**A target lattice parameter a among crystals of space group I4/mmm that contain silicon**

Among 12 crystals of space group I4/mmm that contain silicon, we look for one with a lattice parameter a of 4.0670 Å, to within 0.0400 Å. Each candidate is calculated in turn with LDA, using Quantum ESPRESSO 7.5.

The following table shows the mean atomic mass, which is known for every candidate.

```
candidate  mean atomic mass (u)
SrCu2Si2                  54.18
HfNi2Si2                  70.41
TiSi2                     34.68
MoSi2                     50.71
CaRh2Si2                  60.41
YPd2Si2                   71.58
SrCo2Si2                  52.33
SrAu2Si2                 107.55
LaOs2Si2                 115.11
LaCo2Si2                  62.59
Li2SiN2                   14.00
SrAg2Si2                  71.91
```

Among crystals of space group I4/mmm that contain silicon, a higher mean atomic mass has mostly gone with a larger lattice parameter a in earlier results. We use this to decide which candidate to try.

First we calculate SrCo2Si2 and obtain 3.8571 Å. Since the value is too low, we pick a candidate with a higher mean atomic mass. That is HfNi2Si2, at 70.41 u, which yields 3.6811 Å. HfNi2Si2 did not behave as the rule of thumb predicts, since its result moved away from the target. So the mean atomic mass is not everything, and we continue. We are below the target, so we move to a higher mean atomic mass and take SrAu2Si2 (107.55 u). The result is 4.3503 Å. Since the value is too high, we pick a candidate with a lower mean atomic mass. That is SrAg2Si2, at 71.91 u, which yields 4.2930 Å. The result exceeds the target. Next comes YPd2Si2, with a lower mean atomic mass of 71.58 u, and it gives 4.0655 Å. The search is complete after five runs, since this crystal meets the requirement.